We search 11 crystals that contain magnesium for an elastic constant C11 of 432 GPa, within 10 GPa, and calculate the elastic constant C11 for one candidate at a time with PBEsol in GPAW 26.7.0. Earlier calculations supply the mean nearest-neighbour distance for all candidates, and I list them here.

```
candidate           mean nearest-neighbour distance (Å)
Mg3Te2S (I-4m2)                                  2.6317
MgB2 (P6/mmm)                                    2.0080
CaMg2Bi2 (P-3m1)                                 2.9872
MgSiAs2 (I-42d)                                  2.4262
Mg2HgSe2S (I-4m2)                                2.5321
SrMgTe2 (P4/mmm)                                 3.1625
MgPd (P4/mmm)                                    2.7274
MgCo3C (Pm-3m)                                   2.0245
MgZnSe2 (R-3m)                                   2.6628
Mg3In (Cu3Au type)                               3.1409
Mg2CdAg (Heusler)                                2.9034
```

For crystals that contain magnesium, earlier results link a larger mean nearest-neighbour distance to a lower elastic constant C11 in most cases, and this guides the choice. For the first candidate, Mg2HgSe2S, we obtain 79 GPa. With the result below the target, we turn to a smaller mean nearest-neighbour distance. The candidate MgB2 has a mean nearest-neighbour distance of 2.0080 Å and gives 438 GPa. This matches 432 GPa within the tolerance, so the search ends here after two runs.